## Ionisation energy across films that contain mercury: a targeted search

With PBE in CP2K, 12 films that contain mercury are calculated one at a time until an ionisation energy within 0.04 eV of 5.12 eV is found. No relaxation was performed at this stage. The structures had already been relaxed with PBEsol.

The candidates and their band gap, as obtained in earlier calculations, are set out below.

| candidate | crystal structure | film | band gap (eV) |
|---|---|---|---|
| MgZn3Hg2O6(100) | C2 | 15.2 Å | 0.480 |
| Hg5TeSe2S2(100) | Imm2 | 8.7 Å | 0.475 |
| Cd2Hg3Te3Se2(100) | Imm2 | 6.8 Å | 1.000 |
| MnHgSeS(11-20) | P3m1 | 8.3 Å | 0.379 |
| HgCdTe2(11-20) | P3m1 | 6.9 Å | 1.516 |
| Cd5HgTe3Se3(010) | Cm | 6.7 Å | 1.306 |
| Cd4HgSe4S(11-20) | R3m | 4.3 Å | 1.909 |
| Hg5Te2Se2S(11-20) | R3m | 6.6 Å | 0.909 |
| Zn3CdHgS5(11-20) | R3m | 5.9 Å | 2.006 |
| Mg3Zn2HgO6(100) | C2 | 14.7 Å | 1.208 |
| HgSe(10-10) | P3_121 | 9.8 Å | 1.020 |
| ZnCdHgS3(11-20) | P3m1 | 8.0 Å | 1.523 |

Earlier results for films that contain mercury show that those with a larger band gap mostly have a higher ionisation energy. This guides the choice of candidates.

1. MgZn3Hg2O6(100) is calculated first, giving an ionisation energy of 5.82 eV.
2. The result exceeds the target. The next candidate therefore has a smaller band gap: MnHgSeS(11-20) (0.379 eV), which gives 4.98 eV.
3. Joining the two latest results by a straight line places the target near a band gap of 0.396 eV. Hg5TeSe2S2(100), with 0.475 eV, is the nearest remaining candidate and yields 5.10 eV.

This is the crystal that was sought, and the search ends.